Calculations with MACE-MPA-0, run in MACE, were set up to find the pressure at which the lattice parameter a of Ag (fcc) reached 4.1606 Å, give or take 0.0050 Å. Only a fixed set of settings was available for the simulations: 0, 2.5, 5 and 7.5 GPa.

At 7.5 GPa, the starting point, the result was 4.0624 Å. With the current value too low, the search drew on a basic fact: pressure usually shortens the lattice parameters. Following it, the next run was made at 2.5 GPa and gave 4.1232 Å. Drawing a straight line through the two latest results suggested about -0.6 GPa. The nearest setting, 0 GPa, gave 4.1616 Å. This result fell within the tolerance, so no further runs were needed. In all, the search took three runs.